We look for the share of Lu replaced by Sc that brings the mean nearest-neighbour distance of LuOs2 (P6_3/mmc) to 2.7024 Å, within 0.0020 Å, calculating each setting with PBEsol in VASP. Only the settings 0, 25, 50, 75 and 100 % are available, so the search is limited to these values.

At 100 %, the first result is 2.6813 Å. The value from the first run, made at the extreme setting, is too low. With only one direction left, we take 75 % next. The result is 2.6916 Å.

Following a straight line through the two latest results, the target should lie near 49 %. The run at 50 %, the nearest setting, gives 2.7029 Å. The value lies within the tolerance of the target, so no further runs are needed.